Goal: find the pressure at which the mean nearest-neighbour distance of ZnSnAs2 (I-42d) is 2.541 Å, give or take 0.005 Å. The calculations are done with revPBE in SIESTA. Runs can only be done at the following settings: 0, 1.5, 3 and 6 GPa.

Starting at 0 GPa, we get 2.588 Å.

Running 3 GPa next gives 2.538 Å. The choice of side comes from the fact that pressure usually brings the atoms closer together, and the value before it was too high.

This is close enough to the target of 2.541 Å, which ends the search after two runs.